Calculations with HSEsol in the unnamed plane-wave code are used to answer one question: at which biaxial strain in the (0001) plane does AlGa2In3As3P3 (P31m) reach a band gap of 0.58 eV, within 0.01 eV? Before these calculations, each structure had been relaxed with PBE. The choice is restricted. Runs are possible at -1, -0.5, 0, +0.5 and +1 %, and not at values in between.

At 0 %, the starting point, the value comes out as 0.60 eV. Too high. Since one run gives no direction, the next run is at -1 %, and it yields 0.64 eV. A linear estimate from the last two runs puts the target at about +0.50 %. The closest setting we can use is +0.5 %, and it gives 0.58 eV. This is within the tolerance of the target, so the search ends after three runs.